We seek, among 14 crystals that contain magnesium, a crystal whose minimum direct gap equals 5.7 eV to within 0.1 eV, calculating the minimum direct gap of each candidate in turn with VASP 6.6.1 using LAK. The geometries entering these calculations stem from an earlier relaxation with PBE. For all candidates the mean atomic mass is available in advance, as the following table shows.

| candidate | structure | mean atomic mass (u) |
|---|---|---|
| MgZnSe2 | P3m1 | 61.91 |
| MgCdS2 | P3m1 | 50.21 |
| MgZn2O3 | Cm | 33.84 |
| MgGeO3 | I4/mcm | 28.99 |
| Mg2Zn5CdTe8 | R3m | 94.30 |
| Mg3ZnO4 | P-43m | 25.29 |
| MgMoPb2O6 | I4/m | 63.06 |
| MgGe2O5 | Cmcm | 31.20 |
| MgZnO2 | Pm | 30.42 |
| Mg2ZrGeO6 | R3 | 30.85 |
| MgMoH2O5 | P-1 | 22.47 |
| Mg2Zn3O5 | R3m | 32.47 |
| MgHfZn3O6 | R3m | 44.99 |
| MgSiO3 | C2/m | 20.08 |

Since earlier results for crystals that contain magnesium show that those with a higher mean atomic mass mostly have a smaller minimum direct gap, the mean atomic mass of each candidate offered a guide to where its minimum direct gap would lie. The first candidate is Mg2Zn5CdTe8, whose minimum direct gap comes out as 1.6 eV. The value lies below the target, which points to a candidate whose mean atomic mass is lower. For MgMoH2O5, with 22.47 u, the result is 4.6 eV. Because the last value is too low, MgSiO3 is chosen next for its lower mean atomic mass of 20.08 u, yielding 5.7 eV. At 5.7 eV, MgSiO3 meets the target, completing the search in three runs.